The question was at which biaxial strain in the (001) plane the minimum direct gap of KTaO3 (cubic perovskite) came to 4.44 eV, within 0.01 eV. This was answered by HSE06@PBE calculations in GPAW 26.7.0. Structures used here came from an earlier relaxation with r2SCAN. The runs were limited to -2, -1, 0, +1 and +2 %. No other settings were possible.

The first run, at 0 %, gave 4.56 eV. Too high. With only one point the direction was not known, so a second run followed at +1 %, giving 4.50 eV. The last two results, joined by a straight line, put the target near +2.0 %. The next run was at +2 %, the closest available, and gave 4.44 eV. This result was close enough to the target of 4.44 eV, within the tolerance, and the search was finished.